The pressure at which the Poisson's ratio of Be (hcp) attains 0.0686, to within 0.0010, is to be determined. For this purpose, calculations are carried out with PBEsol using VASP 6.6.1. The settings open to calculation are restricted to 0, 1.5, 3, 4.5 and 6 GPa.

At 0 GPa, the first run yields 0.0526. A value that is too low was obtained in the first run, which used the end point of the range of settings. The remaining settings all lie on one side of it, and 1.5 GPa is taken next. It gives 0.0581. If the last two runs are joined by a straight line, the target is reached at about 4.4 GPa. The nearest setting that can be used is 4.5 GPa, where the value is 0.0680. This value lies within the tolerance of the target, so the search is concluded after three runs.